Finding the share of In replaced by Al that gives InP (zinc blende) a target longitudinal speed of sound

Here I determine, with PBEsol calculations in SIESTA, the share of In replaced by Al at which InP (zinc blende) has a longitudinal speed of sound of 7.826 km/s within 0.200 km/s. Only the settings 0, 25, 50, 75 and 100 % can be calculated here.

The run at 50 % comes first and gives 5.853 km/s.

Too low so far. Since a single run does not fix the direction, I run at 100 % as well and get 7.892 km/s.

That is close enough to the target of 7.826 km/s, and the search ends here.

By interpolation between the runs, the value would be exactly 7.826 km/s at about 98.4 %.